**Adjusting biaxial strain in the (0001) plane to reach a chosen minimum direct gap in Na3TaNb2O9 (P-3m1)**

Goal: a minimum direct gap of 1.984 eV (tolerance 0.007 eV) for Na3TaNb2O9 (P-3m1), by adjusting the biaxial strain in the (0001) plane. Method: PBE in GPAW 26.7.0. Only the settings 0, +1, +2 and +3 % are open to me for calculations.

I began with a run at 0 %, which gave 2.018 eV.

Because the first result was too high at the extreme setting, only one side of the range is left to search. I took +2 % next and obtained 1.931 eV.

From a straight line through the last two runs I expected the target near +0.8 %. The run at +1 %, the nearest setting, gave 1.980 eV.

The result lies within the tolerance of the target, so no further runs are needed.